Our question is which of 14 crystals of space group P2 that contain oxygen has a lattice parameter b of 5.099 Å, allowing a tolerance of 0.030 Å. We calculate the lattice parameter b with PBEsol in the unnamed plane-wave code, one candidate after another. We already know the mean atomic mass for all candidates, and it is listed below.

```
candidate    mean atomic mass (u)
GeCO4                          25
Hf3SnO8                        65
Hf2TiSiO8                      47
SiGeSn2O8                      39
ZrHfTiGeO8                     43
TiSi3Sn2O12                    31
HfSn3O8                        55
HfTi2VO8                       38
HfSiSn2O8                      48
Na6WSnO8                       36
LuTa2InO8                      65
Zr2Si3GeO12                    30
MgHfTa2O8                      58
MgTiTa2O8                      47
```

For crystals of space group P2 that contain oxygen, earlier results suggest that a higher mean atomic mass usually goes together with a larger lattice parameter b. This gives us a useful hint about which candidate to try next.

Our first choice is MgTiTa2O8. Its lattice parameter b turns out to be 5.636 Å. The result is too high. Following our rule, we turn to TiSi3Sn2O12, which has a lower mean atomic mass of 31 u, and obtain 5.108 Å. With this result we have found the crystal we were after, and no further calculations are needed. In total, the search for 5.099 Å took two runs.